Which thickness of a film with (100) faces brings the minimum direct gap of GaAlN2 (P-4m2) to 4.235 eV, give or take 0.020 eV? The answer comes from PBE0@PBE calculations in GPAW 26.7.0. Before these calculations, the crystal structures had been relaxed with PBEsol. No values are stored for settings other than 4.7, 7.9, 11 and 14.1 Å.

The first run, at 7.9 Å, gives 4.161 eV.

Too low so far. A single point cannot tell which way the value moves, so another run is made at 11 Å, giving 4.239 eV.

This is within the tolerance, so the search ends here.